For TaSi2 (P6_222), the thickness of a film with (0001) faces is sought at which the surface energy comes to 2.136 J/m² (within 0.010 J/m²). The runs use PBE in GPAW. Runs are possible only at the following settings: 4.4, 6.6, 8.8 and 11 Å.

The first run, at 8.8 Å, gives 2.333 J/m².

The value is above the target, but one run cannot show the direction. At 6.6 Å the result is 2.328 J/m².

Right direction, too short a step. Going further, to 4.4 Å, gives 2.142 J/m².

The target 2.136 J/m² is met within the tolerance, and the search ends.

All runs described above, in the order they were made:

| thickness (Å) | surface energy (J/m²) |
|---|---|
| 8.8 | 2.333 |
| 6.6 | 2.328 |
| 4.4 | 2.142 |